### Finding the share of Ac replaced by La that gives Ac (fcc) a chosen lattice parameter a

The aim here is a lattice parameter a of 5.66 Å for Ac (fcc), to within 0.02 Å, by adjusting the share of Ac replaced by La. Each trial is a calculation with r2SCAN in the unnamed plane-wave code. Only the following settings can be computed: 0, 25, 75 and 100 %.

Starting at 75 %, the calculation returns 5.39 Å.

That is too low, and a single run does not show which way to move, so a second run is made at 25 %. It gives 5.60 Å.

The last two points, joined by a straight line, suggest about 11 %. So the next run is at 0 %, the nearest setting, with a result of 5.70 Å.

Here the search comes up empty. The results for 0 % and 25 % lie on either side of 5.66 Å, and there is no setting between them to try. Neither is within the tolerance, though 0 % is the closer one, with 5.70 Å. Joining the two results with a straight line gives an estimate of about 10 %.